Search over strain along [0001] under uniaxial stress for a target band gap of Te (P3_121)

Wanted is the strain along [0001] under uniaxial stress at which the band gap of Te (P3_121) comes to 1.03 eV, give or take 0.02 eV. The answer comes from calculations with HSE06 in VASP. The available settings are limited to -1.2, 0, +1.2 and +2.4 %.

At 0 %, the first calculation gives 0.98 eV. The result is too low, and one run cannot show the direction. So the next run is at +2.4 %, which gives 0.72 eV.

The value moved away from the target, so the direction was wrong. A run on the other side, at -1.2 %, gives 1.10 eV. No setting meets the target. The target 1.03 eV falls between the results for -1.2 % and 0 %, which are neighbours. Both miss the tolerance. The nearer one is 0 %, at 0.98 eV. Linear interpolation gives about -0.5 %.